Task: among 10 crystals of three elements, find one with a maximum zone-centre phonon frequency without LO shift of 263.4 cm⁻¹, within 10.0 cm⁻¹. The maximum zone-centre phonon frequency without LO shift is calculated one candidate at a time with PET-OMat-S in UPET. Below, the bulk modulus of each candidate, taken from earlier calculations.

```
candidate  structure  bulk modulus (GPa)
CaMg2Sb2       P-3m1                40.2
Al2CoRh         C2/m               151.8
Cu3SbTe4       Pm-3m                65.4
Pt2SiGe       P2_1/m               154.0
CrNiSb         P-62m                87.1
FePd4Pt3      I4/mmm               163.8
TaW2N3         P-6m2               341.6
ZrTiN         Pmn2_1               178.0
Nb2MnFe       P4/mmm               187.3
ZrVSi2        Pmn2_1               151.2
```

Earlier results for crystals of three elements show that a higher bulk modulus mostly goes with a higher maximum zone-centre phonon frequency without LO shift. This guides the choice. The first candidate is TaW2N3. Its maximum zone-centre phonon frequency without LO shift comes out as 484.9 cm⁻¹. The last result is above the target, so the search moves to a lower bulk modulus. Nb2MnFe, with 187.3 GPa, gives 261.1 cm⁻¹. That matches 263.4 cm⁻¹ within the tolerance, so this is the crystal.